Here we search for the pressure at which the minimum direct gap of Li16Sb2N8O (R-3) equals 2.84 eV to within 0.02 eV, using PBE in Quantum ESPRESSO 7.5. Calculations are only available at the following settings: 0, 3, 6 and 9 GPa.

To begin with, we calculate at 0 GPa and get 2.44 eV. A first run at the outermost setting gave a value that was too low. The only way to go from there is toward the other end, so we tried 3 GPa next and got 2.58 eV. The linear estimate from the last two runs is about 8.6 GPa. The nearest setting we can use is 9 GPa, and it gives 2.83 eV. This is close enough to the target of 2.84 eV, and the search ends after three runs.